# IrGe (Pnma) and biaxial strain in the (001) plane: a step-by-step search for a wanted strain normal to the plane

Suppose we want the strain normal to the plane of IrGe (Pnma) to be 1.15 %, within 0.10 %. At which biaxial strain in the (001) plane does this happen? We find out through calculations with optB88-vdW, run in SIESTA. Only -1, -0.5, +0.5 and +1 % are available as settings for the runs, and any answer must be chosen from among them.

We begin with a first run at +1 %, which gives -1.11 %.

Since the result so far is too low and since a crystal that is stretched in a plane usually gets thinner across it, the sensible next step is +0.5 %. Running it gives -0.58 %.

Using a straight line through the last two points, we estimate that the target lies at about -1.13 %. The run at -1 %, the nearest available setting, yields 1.18 %.

The result lies within the tolerance, which means the search is finished. Reaching 1.15 % took three runs.